Target: an ionisation energy of 5.228 eV, within 0.070 eV. Candidates: 12 films that contain selenium. Method: HSE06 in VASP, one candidate per run. The crystal structures were relaxed beforehand with PBE.

The table lists the band gap for each candidate, taken from earlier calculations.

```json
[
  {"candidate": "Pb6SeS5(100)", "crystal structure": "C2/m", "film": "12.8 Å", "band gap (eV)": 1.7},
  {"candidate": "GeSn2Te2Se(11-20)", "crystal structure": "P3m1", "film": "8.7 Å", "band gap (eV)": 1.1},
  {"candidate": "Si3Se2O4(100)", "crystal structure": "–", "film": "8 Å, Se at the surface", "band gap (eV)": 4.6},
  {"candidate": "SnPb2Te2Se(10-10)", "crystal structure": "P-3m1", "film": "15.7 Å", "band gap (eV)": 0.9},
  {"candidate": "HgSe(110)", "crystal structure": "zinc blende", "film": "20.0 Å", "band gap (eV)": 0.5},
  {"candidate": "Sb2Te2Se(010)", "crystal structure": "Pm", "film": "14.7 Å", "band gap (eV)": 0.7},
  {"candidate": "GeSe2(110)", "crystal structure": "I-42d", "film": "8.5 Å", "band gap (eV)": 2.4},
  {"candidate": "Ca2TeSe(11-20)", "crystal structure": "R-3m", "film": "6.5 Å", "band gap (eV)": 1.8},
  {"candidate": "Hg3TeSeS(11-20)", "crystal structure": "P3m1", "film": "4.5 Å", "band gap (eV)": 1.9},
  {"candidate": "Cd2SeS(11-20)", "crystal structure": "R3m", "film": "6.4 Å", "band gap (eV)": 2.5},
  {"candidate": "GeSnTeSe(11-20)", "crystal structure": "R3m", "film": "4.2 Å", "band gap (eV)": 1.6},
  {"candidate": "Cd2TeSe(11-20)", "crystal structure": "P3m1", "film": "6.8 Å", "band gap (eV)": 2.4}
]
```

Within films that contain selenium, earlier results indicate that the ionisation energy is mostly higher where the band gap is larger. This guides which candidate comes next. The first candidate is Si3Se2O4(100), with an ionisation energy of 6.527 eV. Above the target. Next is Cd2SeS(11-20), whose band gap is smaller at 2.5 eV, giving 6.361 eV. Too high, so the search moves to a smaller band gap and takes SnPb2Te2Se(10-10) (0.9 eV), which yields 4.709 eV. The last two results, joined by a straight line, place the target at a band gap of about 1.4 eV. GeSnTeSe(11-20), at 1.6 eV, is nearest and gives 5.249 eV. The search ends here. This crystal meets the target of 5.228 eV.